## Tuning the net spin moment per atom of FeSn2 (I4/mcm) by varying the thickness of a film with (101) faces

Goal: the thickness of a film with (101) faces at which FeSn2 (I4/mcm) has a net spin moment per atom of 0.596 μB, within 0.008 μB. Calculations with PBEsol in VASP. Settings other than 4.1, 6.1, 8.1 and 10.2 Å cannot be run.

First run at 4.1 Å: 0.724 μB. Too high at the first run, which used the outermost setting. The next run therefore uses 6.1 Å and gives 0.625 μB. Still short of the target. Continuing to 8.1 Å gives 0.595 μB. This is within tolerance, and the search ends after three runs.